### Finding the biaxial strain in the (0001) plane that gives LaLuSc2O6 (P-3m1) the wanted density

At which biaxial strain in the (0001) plane does the density of LaLuSc2O6 (P-3m1) reach 5.81 g/cm³, within 0.01 g/cm³? We answer this with PBE calculations in VASP. The workflow accepts only -0.5, 0, +0.5 and +1 % as settings, so the answer has to come from this list.

At 0 %, the first calculation yields 5.78 g/cm³.

So far the result is too low. We know that stretching a crystal usually lowers its density, so the next run uses -0.5 % and gives 5.81 g/cm³.

This meets the target of 5.81 g/cm³ within the tolerance, which ends the search after two runs.